Finding the biaxial strain in the (001) plane that gives Mg2ZnCl6 (C2/m) a target density

The goal is a density of 2.847 g/cm³, within 0.008 g/cm³, for Mg2ZnCl6 (C2/m), and the setting we vary is the biaxial strain in the (001) plane. All runs use PBE+D3(BJ) in VASP 6.6.1. Because runs can only be done at -2, -1, 0, +1 and +2 %, the question has to be settled at one of these settings.

Starting from 0 %, the result is 2.768 g/cm³. Our current value is too low. Physics points the way here: stretching a crystal usually lowers its density. Following that, we moved to -2 % and obtained 2.847 g/cm³. This lies within the tolerance of the target, so the search ends here, after two runs.